Calculations with r2SCAN in the unnamed code are used to find at which biaxial strain in the (001) plane the volume per atom of NaLiIn4Ag2S8 (C2) comes to 25.442 Å³, within 0.060 Å³. Runs could be performed at 0, +1.5, +3 and +4.5 % and at no other settings.

A first calculation at 0 % gives 24.728 Å³.
Here the value was too low, and stretching a crystal usually gives it more volume. The next setting chosen on that basis was +3 %, giving 25.469 Å³.
That result is within the tolerance, and no further runs were needed.